**Matching a target Debye temperature among crystals that contain oxygen**

Here we search 12 crystals that contain oxygen for a Debye temperature of 752.43 K, to within 10.00 K. Each candidate is calculated in turn with PET-MAD-S 1.6+D3(BJ), using UPET.

The mean atomic mass of each candidate is already known and is listed below.

```
candidate           mean atomic mass (u)
Ba2ZrSnO6 (P4/mmm)                  58.1
AlInO3 (R32)                        38.0
SnO2 (Pa-3)                         50.2
LiBiTeO6 (Imma)                     48.8
SiSn2PbO8 (Cmmm)                    50.1
TaAgO3 (Fd-3m)                      67.4
V2AlBiO8 (P-1)                      38.8
LiWBiO6 (Imma)                      55.1
SnSiO4 (P-42_1m)                    35.1
TaNb2VO10 (P1)                      41.3
MgSiO3 (R-3)                        20.1
Ba3WO6 (R-3)                        69.2
```

In earlier results for crystals that contain oxygen, a lower Debye temperature mostly came with a higher mean atomic mass, so the mean atomic mass serves as a guide.

Candidate one is MgSiO3, and it gives 961.05 K. Too high, so the next pick has a higher mean atomic mass. That is AlInO3, at 38.0 u, and it comes out at 619.90 K. By a straight line through the two latest points, the target corresponds to a mean atomic mass of about 31.0 u. We pick SnSiO4, at 35.1 u, and get 748.51 K. This crystal fits the target, and the search ends here.